The question here is which of 9 crystals that contain cobalt has a density of 8.346 g/cm³, within 0.200 g/cm³. The density is calculated with PET-OMat-S in UPET 0.3.1, for one candidate at a time.

For guidance we have the mean atomic mass of each candidate, which is known in advance and given in the following table.

```
candidate      structure  mean atomic mass (u)
Co5Pt3Si8             Cm                 69.04
TiTaNbCo9           P4mm                 71.01
Co2Pt2Si3Ge           Pm                 83.11
Fe2Co2Ni2PdPt        R3m                 81.06
Co3Ni5Si2Ge2        P3m1                 55.97
Fe2CoPt             Cmcm                 91.43
Co8Si7Ge              Pm                 46.29
Fe2Co               Cmme                 56.87
Al8CoCuRh2          Cmmm                 45.35
```

For crystals that contain cobalt, earlier results suggest a simple guide: a higher mean atomic mass usually comes with a higher density. The choice of candidates follows this rule.

Taking Co8Si7Ge as the first candidate, we obtain a density of 6.452 g/cm³. The value is below the target, and the next candidate is therefore Fe2Co, whose mean atomic mass of 56.87 u is higher. Its result is 8.293 g/cm³. The value lies within the tolerance, so this is the crystal the search was meant to find.